For MgO (wurtzite), which pressure gives a volume per atom of 10.721 Å³, within 0.040 Å³? I find out by running PBEsol calculations in Quantum ESPRESSO 7.5. Keep in mind that the calculations cover just 0, 1.5, 3, 4.5 and 6 GPa. Values in between were not computed.

At 0 GPa, the first result is 11.865 Å³. The value so far is too high. Since pressure lowers the volume per atom, I know which side to search on, and I try 1.5 GPa next. It gives 10.973 Å³. The last step went the right way but not far enough, so I go further, to 4.5 GPa. This gives 10.745 Å³. The result lies within the tolerance, so I am done after three runs.

All runs from this section appear in the table below, in the same order as I made them.

| pressure (GPa) | volume per atom (Å³) |
|---|---|
| 0 | 11.865 |
| 1.5 | 10.973 |
| 4.5 | 10.745 |